The aim is to find the pressure at which the volume per atom of NbFeSn2O6 (P4/mmm) reaches 11.73 Å³, within 0.04 Å³. This is determined with PBEsol calculations in VASP. Runs are available at 0, 1.5, 3 and 6 GPa and at no intermediate or further settings.

The first calculation is done at 0 GPa and gives 12.04 Å³.
The result so far is too high. Since pressure lowers the volume per atom, the next run used 1.5 GPa, which gave 11.92 Å³.
Drawing a straight line through the last two points puts the target near 3.9 GPa. The run at 3 GPa, the nearest available setting, gives 11.83 Å³.
From the last two runs, a linear estimate gives roughly 4.7 GPa. The next run is therefore at 6 GPa, the nearest possible setting, and gives 11.65 Å³.
The target of 11.73 Å³ lies between the results for 3 GPa and 6 GPa, which are neighbouring settings, but neither result is within the tolerance. The closest is 6 GPa, with 11.65 Å³. A straight line between the two results reaches the target at about 4.7 GPa.